The question is at which pressure the volume per atom of TaNb4Ru5 (P2/m) reaches 15.86 Å³, within 0.03 Å³. Calculations with PET-OMat-S in UPET answer it. Runs are possible only at the following settings: 0, 2.5, 5 and 7.5 GPa.

The search starts at 0 GPa. The result is 16.10 Å³. The current value is too high. It is known that pressure lowers the volume per atom. The next setting is chosen on that basis. The run uses 5 GPa. It gives 15.77 Å³. A straight line through the last two runs reaches the target at about 3.6 GPa. The nearest available setting is 2.5 GPa. It gives 15.93 Å³. The search ends without a match. The target, 15.86 Å³, falls between the results for 2.5 GPa and 5 GPa. These two settings are adjacent. Neither lies within the tolerance. The best result is 15.93 Å³, obtained with 2.5 GPa. Interpolating linearly gives about 3.6 GPa.